# TaSi5C6 (P3m1): finding the biaxial strain in the (11-20) plane that gives a chosen mean nearest-neighbour distance

For TaSi5C6 (P3m1), the mean nearest-neighbour distance depends on the biaxial strain in the (11-20) plane. Runs with r2SCAN in VASP are used to find where it equals 1.9078 Å, within 0.0020 Å. Only the settings -2.4, -1.6, -0.8 and 0 % can be computed.

At −2.4 %, the calculation yields 1.8751 Å. At this stage the value is too low. Because stretching a crystal usually moves its atoms apart, the search moves to −1.6 %. The result is 1.8856 Å. A straight line through the last two runs reaches the target at about +0.09 %. The nearest available setting is 0 %, and it gives 1.9078 Å. This value is close enough to the target of 1.9078 Å. No further run is needed.

For reference, the next table records every run in this section. The rows follow the order in which the runs were made.

```
strain (%)  mean nearest-neighbour distance (Å)
−2.4                                     1.8751
−1.6                                     1.8856
0                                        1.9078
```